A crystal of the required density among crystals of the CsCl type that contain indium

The exercise asked which of 11 crystals of the CsCl type that contain indium had a density of 8.3 g/cm³, within 0.4 g/cm³. The density was calculated with PET-OMat-S in UPET, one candidate at a time.

We already had the mean atomic mass for all candidates, as shown in the table.

| candidate | mean atomic mass (u) |
|---|---|
| InPt | 154.9 |
| NaIn | 68.9 |
| InAu | 155.9 |
| InPb | 161.0 |
| InCo | 86.9 |
| InTe | 121.2 |
| HfIn | 146.7 |
| LiIn | 60.9 |
| GdIn | 136.0 |
| InBi | 161.9 |
| InIr | 153.5 |

Among crystals of the CsCl type that contain indium, earlier results showed that the density was mostly higher where the mean atomic mass was higher. The search followed this trend.

1. We began with InTe and obtained 7.0 g/cm³.
2. The last value fell short of the target, so GdIn, with its higher mean atomic mass of 136.0 u, was calculated next, giving 8.2 g/cm³.

With the value inside the tolerance around the target of 8.3 g/cm³, this crystal was the answer, found after two runs.